The task was to find, by calculation with PET-MAD-S 1.6 in UPET 0.3.1, the share of Zn replaced by Mg at which Zn5Cd3Se3S5 (Cm) has a mean nearest-neighbour distance of 2.44 Å within 0.01 Å. Keep in mind that we can run it at 0, 20, 60, 80 and 100 %, and at no other setting.

The first setting tried was 0 %, and it gave 2.40 Å.

The first run was at one end of the available settings, and its result came out too low. That leaves only the settings on one side, so the next run used 60 %, which gives 2.44 Å. This result is close enough to 2.44 Å, so no further runs are needed. The search took two runs in total.